Among 15 crystals that contain aluminium, the target is a formation energy of -0.47 eV/atom to within 0.09 eV/atom. Calculations use SevenNet-0+D3(BJ) in SevenNet and treat one candidate at a time.

The candidates and their mean nearest-neighbour distances, as obtained in earlier calculations, are as follows.

```
candidate	structure	mean nearest-neighbour distance (Å)
Ba2AlGa3O8	P3	1.9608
AlInO3	Cm	1.9021
Al2Ga2InP5	Imm2	2.3787
AlGaO3	C2/m	1.8554
GaAlN2	P4/mmm	2.0547
AlInCu2O4	P2/m	1.8984
ScAl2Cu3O6	C2/m	1.8852
YScAlN3	I4mm	2.0790
AlInO3	I4/mcm	1.9501
ScAl2GaN4	P-42m	1.9383
HfAl2PbO6	P4/mmm	1.9832
Al4TeSeS2	R3m	2.4285
Al3Ga4As7	C2	2.4508
LaLuAl2O6	Pmma	1.9739
Al8As3P5	Pm	2.3751
```

Within crystals that contain aluminium, earlier results link a larger mean nearest-neighbour distance to a higher formation energy in most cases. Candidates are chosen with this in mind.

We start with YScAlN3: -1.58 eV/atom. Since the value is below the target, the next candidate has a larger mean nearest-neighbour distance: Al8As3P5 at 2.3751 Å, giving -0.53 eV/atom. With this result the crystal in question is found, after two runs.